This search looks for the pressure at which the volume per atom of Na2Bi2SO3 (Imm2) equals 19.372 Å³ within 0.100 Å³. Each run is a PBE calculation in VASP. Only the following settings can be used for a run: 0, 1, 2 and 4 GPa.

Starting at 0 GPa, I get 20.621 Å³. So far the result has been too high. Pressure lowers the volume per atom, which is why I chose 1 GPa for the next run. The result was 20.075 Å³. A straight line through the last two runs reaches the target at about 2.3 GPa. The nearest available setting is 2 GPa, which gives 19.649 Å³. The change helped but not enough. Going on to 4 GPa, I get 18.961 Å³. Neither 2 GPa nor 4 GPa is close enough, although the target of 19.372 Å³ lies between their results and no setting sits between them. The better of the two is 2 GPa at 19.649 Å³. Drawing a straight line between the two results, I estimate about 2.8 GPa.